Finding a crystal with a given band gap among crystals of space group P3m1 that contain sulfur

To find which of 16 crystals of space group P3m1 that contain sulfur reaches a band gap of 1.4 eV within 0.1 eV, candidates are calculated in turn with HSE06@PBE in GPAW 26.7.0. Before these calculations, all structures were relaxed with PBEsol. The mean atomic mass is already known for each candidate and is listed in the following table.

```
candidate   mean atomic mass (u)
Mg3Se2S                    43.82
Mg8SeS7                    31.11
MgCdHgS3                   72.25
Mg3Hg5SeS7                 86.20
Zn3HgSe2S2                 77.35
Mg6SeS5                    32.09
Zn3CdSeS3                  60.46
Cd6Se5S                    91.78
Zn5Cd3S8                   57.54
Mg3CdSe2S2                 50.92
Cd5HgSeS5                  83.49
ZnCd7S8                    69.30
CaZn2SeS2                  52.32
Cd3Te2S                   104.08
YAgSO                      61.21
MgZn2HgS4                  60.49
```

Previous work on crystals of space group P3m1 that contain sulfur indicates that a higher mean atomic mass usually accompanies a smaller band gap. This relation helps decide which candidate to try next. We begin with Cd3Te2S, for which the calculation gives 0.9 eV. The result lies below the target, so the next choice is Cd6Se5S, with a lower mean atomic mass of 91.78 u. This gives 1.5 eV. That value is close enough to the target of 1.4 eV, so this crystal is the one sought.